Out of 11 crystals of space group C2/c, we want the one with a mean nearest-neighbour distance of 1.73 Å, within 0.04 Å. Candidates are calculated in turn with r2SCAN, using VASP 6.6.1. The mean atomic mass of each candidate is already known and listed here.

```
candidate  mean atomic mass (u)
Cu2PbO2                   73.26
SiGe2SnO8                 35.00
LaNbO4                    49.30
BaCuAgO2                  68.15
LaNbSe4                   91.28
SiGe2                     57.78
LaYSi2O7                  36.00
CsGaS2                    66.69
Ge3TeSe2                  83.91
Nb2O2F3                   39.26
CdSi2SnO6                 38.33
```

For crystals of space group C2/c, earlier results point to a pattern: when the mean atomic mass is higher, the mean nearest-neighbour distance is mostly larger as well. We choose candidates with that in mind. The first calculation, for Ge3TeSe2, gives a mean nearest-neighbour distance of 2.77 Å. Too high, which points to a lower mean atomic mass. LaYSi2O7, at 36.00 u, gives 1.75 Å. This is the crystal we were after, found after two runs.